## Elemental crystals screened for degree of spin polarisation near the Fermi level

Which of 11 elemental crystals has a degree of spin polarisation near the Fermi level of 81 %, within 2 %? The degree of spin polarisation near the Fermi level is calculated with r2SCAN in VASP, one candidate at a time.

Earlier calculations already provide the volume per atom for each candidate. These values are:

```
candidate  structure  volume per atom (Å³)
Co             Fd-3m                 11.24
Co               hcp                 10.58
Ni          P6_3/mmc                 10.57
Rh               bcc                 14.29
Ni               fcc                 10.51
Ir               bcc                 14.91
Co               bcc                 10.96
Co               fcc                 10.85
Tm               hcp                 32.93
Ni               hcp                 10.54
Fe               bcc                 11.70
```

Earlier results show a trend for elemental crystals. Those whose volume per atom is larger mostly have a lower degree of spin polarisation near the Fermi level, and this guides the selection.

We start with Rh: 36 %. Below target, so the search moves to Ni (hcp), with a smaller volume per atom (10.54 Å³), and obtains 81 %. The search therefore ends: this is the crystal sought.